Among 9 crystals that contain phosphorus, one with an elastic constant C33 of 100.68 GPa (tolerance 8.00 GPa) is sought. Candidates are calculated one by one using PBEsol in VASP.

The volume per atom of each candidate is known from earlier calculations and is listed below.

| candidate | structure | volume per atom (Å³) |
|---|---|---|
| In2AsP | P3m1 | 26.773 |
| SrFe2P2 | I4/mmm | 15.853 |
| AlB2PN2 | P3m1 | 9.509 |
| Rb2Au6P2IBr | P3m1 | 29.659 |
| SrPd2P2 | I4/mmm | 17.160 |
| BaCd2AsP | P4mm | 29.143 |
| CaRh2P2 | I4/mmm | 15.295 |
| Ga5As2P3 | R3m | 21.084 |
| GaIn2As2P | P3m1 | 25.419 |

The choice of candidates follows a trend seen earlier for crystals that contain phosphorus. Where the volume per atom is larger, the elastic constant C33 is mostly lower.

1. Starting with Rb2Au6P2IBr, the calculated elastic constant C33 is 10.43 GPa.
2. The result is too low. GaIn2As2P, with a smaller volume per atom (25.419 Å³), follows and gives 122.34 GPa.
3. Linear estimate from the last two points: volume per atom about 26.240 Å³. The closest remaining candidate is In2AsP, at 26.773 Å³, which yields 117.19 GPa.
4. The result is too high. BaCd2AsP, with a larger volume per atom (29.143 Å³), follows and gives 68.27 GPa.

Search stopped. Judging by the results and the rule that guided the search, the volume per atom of the wanted crystal should lie between 26.773 Å³ and 29.143 Å³. None of the candidates left untried has a volume per atom in that range. The closest result came from In2AsP, at 117.19 GPa. In total, four runs were made.